The question is at which share of Si replaced by Ta the density of Si3Ge2PbC2 (Cmm2) reaches 9.30 g/cm³, within 0.20 g/cm³. Calculations with PBE in CP2K 2026.2 answer it. Calculations can be performed at 0, 33.3, 66.7 and 100 % and at no other setting.

The search starts at 0 %. The result is 5.47 g/cm³. Step one took the extreme setting. The value came out too low. This leaves settings on a single side. 33.3 % is chosen next. The result is 6.82 g/cm³. The last two results define a straight line. It meets the target near 94 %. The next run is at 100 %, the nearest available setting, and gives 9.35 g/cm³. This lies within the tolerance. The search ends after three runs.

The table that follows records each run of the procedure above in its order of execution.

```
share replaced (%)  density (g/cm³)
0                              5.47
33.3                           6.82
100                            9.35
```